The task is to find the pressure at which the mean nearest-neighbour distance of ZrHf2MoN4 (P4mm) reaches 2.1941 Å, within 0.0006 Å. We answer it with MACE-MPA-0 calculations in MACE 0.3.16. Here the available settings are 0, 2, 4 and 6 GPa, and results exist for no others.

We begin at 0 GPa and obtain 2.2018 Å. We know that pressure usually brings the atoms closer together. With the value so far too high, this tells us to continue with 2 GPa, and that run yields 2.1978 Å. A linear estimate based on the last two runs gives about 3.8 GPa. The nearest possible setting, 4 GPa, yields 2.1940 Å. With this result inside the tolerance, the search is finished.